Among 11 crystals of space group I-4m2, which one comes to a density of 9.081 g/cm³, within 0.200 g/cm³? To find out, SCAN calculations are run in VASP, one crystal at a time. The mean atomic mass of each candidate is already known and is listed below.

| candidate | mean atomic mass (u) |
|---|---|
| Al3Sb2As | 67 |
| GaPb | 138 |
| AlIn2P3 | 58 |
| KScF4 | 27 |
| Al3Ga2P5 | 38 |
| AlIn2As3 | 80 |
| In3Sb2As | 110 |
| AlIn2N3 | 50 |
| ZrPtRuSi2 | 89 |
| Si3Ge5Sn2 | 68 |
| AlIn2Sb3 | 104 |

Earlier results for crystals of space group I-4m2 show that those with a higher mean atomic mass mostly have a higher density. This guides the choice of the next candidate.

First calculated: AlIn2Sb3, giving 5.248 g/cm³.

That is below the target, so the next candidate has a higher mean atomic mass: GaPb, at 138 u. It gives 9.136 g/cm³.

Since this lies within the tolerance, the search ends with this crystal.